## Finding the pressure that gives HgH4C3I2N (P-1) a target minimum direct gap

For HgH4C3I2N (P-1), the pressure is varied until the minimum direct gap reaches 1.554 eV within 0.040 eV. All runs use LDA in CP2K. Before these calculations, all structures had been relaxed with r2SCAN+D3(BJ). Only the settings 0, 2, 4 and 8 GPa are supported for runs.

At 0 GPa, the first run yields 2.207 eV. With the first run at an end of the range and its value too high, only one direction is left to explore. The workflow continues with 2 GPa: 1.728 eV. The last step went the right way but not far enough. The next run goes further, to 8 GPa, and gives 1.322 eV. From the last two runs, a linear estimate places the target at about 4.6 GPa. At 4 GPa, the nearest setting available, the result is 1.540 eV. The run at 4 GPa, with 1.540 eV, meets the target of 1.554 eV. In total the search needed four runs.